At which strain along [0001] under uniaxial stress does the transverse strain of InSb (wurtzite) reach 0.25 %, within 0.06 %? Runs with PET-MAD-S 1.6 in UPET 0.3.1 answer this. Only the settings -2.4, -1.2, +1.2 and +2.4 % are available for calculation, and no values in between can be run.

First, +1.2 %: the run gives -0.25 %. It is known that a crystal that is stretched in one direction usually shrinks across it. Because the current value is too low, the next run used -1.2 % and obtained 0.29 %. This is within the tolerance. The search is complete after two runs. An exact 0.25 % would lie at roughly -1.02 %, interpolating between the runs.